For Ba2TaSnO6 (P4/mmm), the biaxial strain in the (001) plane is varied until the mean nearest-neighbour distance comes within 0.0010 Å of 2.2681 Å, with each setting calculated in SevenNet 0.13.0 at the SevenNet-l3i5 level. No setting other than 0, +1.2, +2.4 and +3.6 % can be used in a run.

At +1.2 %, a value of 2.2490 Å is obtained in the first run. The next setting is +2.4 %, since the value so far is too low and stretching a crystal usually moves its atoms apart. The run with +2.4 % returns 2.2580 Å. A linear estimate places the target at about +3.7 %. Since +3.6 % is the nearest setting available, the next run is made there, with a result of 2.2677 Å. With this result inside the tolerance, the search is complete after three runs.